Selecting from point defects in crystals that contain sulfur by change in volume per atom

Among 14 point defects in crystals that contain sulfur, we seek one with a change in volume per atom of 0.98 % (within 0.10 %). Candidates are calculated singly, with r2SCAN+D3(BJ) in VASP, until one meets this.

Earlier calculations give the distance to the site's neighbours for every candidate, as set out in the following table.

```
candidate   crystal structure                      defect  mean distance to neighbours (Å)
TiS3                   P2_1/m                      25% Sc                           2.6309
Pt3TeSe4S                  Cm  Br-doped, cell of 27 atoms                           2.7052
ZrHf2Se4S2               P3m1                    12.5% Cl                           2.6752
W2SeS3                   P3m1  Br-doped, cell of 36 atoms                           2.6553
Mo4TeSe4S3                 Pm  As-doped, cell of 24 atoms                           2.5250
VMoS4                   P-6m2  Al-doped, cell of 24 atoms                           2.3949
Al2SeS                   P3m1  As-doped, cell of 48 atoms                           2.4033
W4TeSe4S3                P3m1  Bi-doped, cell of 36 atoms                           2.8754
Sn4Se5S3                   Pm  Bi-doped, cell of 24 atoms                           3.0005
ZrPtSe2S2                P3m1  Br-doped, cell of 24 atoms                           2.7948
ReWMo2S8                 Pmm2                     12.5% P                           2.4129
W4Se5S3                    Pm                    12.5% Ta                           2.4988
ZrSnSeS3                 P3m1   N-doped, cell of 24 atoms                           2.2093
ZrHfTeS3                 P3m1  Ta-doped, cell of 24 atoms                           2.5028
```

Within point defects in crystals that contain sulfur, earlier calculations suggest that a larger distance to the site's neighbours usually comes with a larger change in volume per atom. That tendency guides which candidate is tried next. The search begins with Bi-doped W4TeSe4S3, for which the calculation gives 1.38 %. The result is above the target. We therefore move to a smaller distance to the site's neighbours and take Br-doped ZrPtSe2S2 (2.7948 Å), which gives 1.31 %. Assuming a straight line through the last two results gives an estimated distance to the site's neighbours of 2.4148 Å. Of the candidates still open, ReWMo2S8 with 12.5% P, with 2.4129 Å, is closest. It gives -2.97 %. From the last two results, a straight line suggests a distance to the site's neighbours of about 2.7654 Å. The remaining candidate closest to this is Br-doped Pt3TeSe4S (2.7052 Å), giving 0.94 %. Since this agrees with 0.98 %, the crystal sought has been found, after four runs.